A minimum direct gap of 2.8 eV, to within 0.1 eV, is the aim of a search among 9 crystals that contain tin. Candidates are calculated one at a time with LDA in SIESTA 5.4.2. Structures relaxed previously with r2SCAN were used for these calculations.

The table below gives the mean atomic mass, which is known beforehand for each candidate.

| candidate | mean atomic mass (u) |
|---|---|
| TiSnO4 (Pnc2) | 38.4 |
| Sn2OF2 (P4_2/nmc) | 58.3 |
| SnS (Pnma) | 75.4 |
| Sr2HfSnO6 (P4/mmm) | 56.8 |
| ZnAg2SnS4 (I-42m) | 66.0 |
| ZnAg2SnS4 (I-4) | 66.0 |
| Ge4SnTe2Se3 (I4mm) | 90.1 |
| GeSn2N4 (P2_1/m) | 52.3 |
| CaSn2PbO6 (Pmm2) | 58.1 |

It is known from earlier results for crystals that contain tin that the minimum direct gap is mostly smaller when the mean atomic mass is higher. The search is directed accordingly. A minimum direct gap of 0.5 eV is obtained for the first candidate, GeSn2N4. The result falls short of the target, and a candidate with a lower mean atomic mass is therefore chosen, namely TiSnO4 (38.4 u). It yields 2.8 eV. The crystal sought is thus found after two runs.